The question is at which biaxial strain in the (010) plane the band gap of SnPbF4 (C222_1) reaches 3.083 eV, within 0.008 eV. Calculations with PBEsol in Quantum ESPRESSO answer it. Runs are available only at -2, -1, 0, +1 and +2 %.

The first run, at 0 %, gives 3.117 eV.

The value exceeds the target. With only one run the direction is unclear. At +2 %, the second run gives 3.206 eV.

A straight line through the last two results meets the target near -0.8 %. The run at -1 % gives 3.081 eV.

The target of 3.083 eV is reached within the tolerance. The search ends here after three runs.